### Search over strain along [001] under uniaxial stress for a chosen effective electron mass in La2Zr2O7 (Fd-3m)

The effective electron mass of La2Zr2O7 (Fd-3m) is to be brought to 1.026 mₑ, within 0.006 mₑ, by adjusting the strain along [001] under uniaxial stress. Each setting is calculated with PBE using Quantum ESPRESSO 7.5. Calculations are available only at the following settings: 0, +1.5, +3 and +4.5 %.

A first calculation at +1.5 % gives 1.014 mₑ. That falls short of the target, but one point alone does not indicate which way to go. A second run at +3 % gives 0.968 mₑ.

That moved away from the target, so the search turns to 0 %, on the opposite side, which gives 1.028 mₑ. This value is acceptable, being within the tolerance, and the search concludes with three runs in all. An interpolation between the runs places exactly 1.026 mₑ at about +0.21 %.